The aim is to find, among 11 crystals of space group P3m1, a crystal whose heat capacity at 300 K is 21.41 J/(K·mol of atoms) within 0.20 J/(K·mol of atoms). Each candidate is calculated in turn with PET-OMAD-S in UPET 0.3.1. Previous calculations give the mean nearest-neighbour distance of all candidates. They are shown in the following table.

| candidate | mean nearest-neighbour distance (Å) |
|---|---|
| MgCd2Te2Se | 2.71 |
| ZnCdSeS | 2.44 |
| Ga3P2N | 2.15 |
| MgZn2S3 | 2.34 |
| AlBSbP | 2.15 |
| Al2GaSb2P | 2.51 |
| MgZn2Te3 | 2.66 |
| MgZn2Se3 | 2.46 |
| SrAlSiH | 2.12 |
| AlGa2Sb3 | 2.65 |
| MoSi3C4 | 1.90 |

Earlier results for crystals of space group P3m1 show that those with a larger mean nearest-neighbour distance mostly have a higher heat capacity at 300 K. This guides the choice among the candidates.

For MgZn2S3, the first candidate, the heat capacity at 300 K is 22.39 J/(K·mol of atoms).

Since the value is too high, Ga3P2N is taken next for its smaller mean nearest-neighbour distance of 2.15 Å. The result is 21.30 J/(K·mol of atoms).

This value is within the tolerance. The search ends with this crystal, after two runs.